## Finding the share of Ni replaced by Pd that gives LaNi5 (P6/mmm) the wanted net spin moment per atom

We look for the share of Ni replaced by Pd that gives LaNi5 (P6/mmm) a net spin moment per atom of 0.114 μB, within 0.006 μB. Each run is a PBEsol calculation in Quantum ESPRESSO 7.5. Pick the setting from this list: 0, 20, 60 and 80 %. Other values cannot be run.

We start at 0 %. The result is 0.232 μB. The first setting was at the edge of the range. Its result is too high. The remaining settings all lie on one side of it. Next comes 20 %, which gives 0.198 μB.

The last step went the right way, but not far enough. We go further, to 60 %. This gives 0.191 μB. The result moved toward the target but did not reach it. So we go on to 80 % and get 0.117 μB. The result is within the tolerance. The search is done.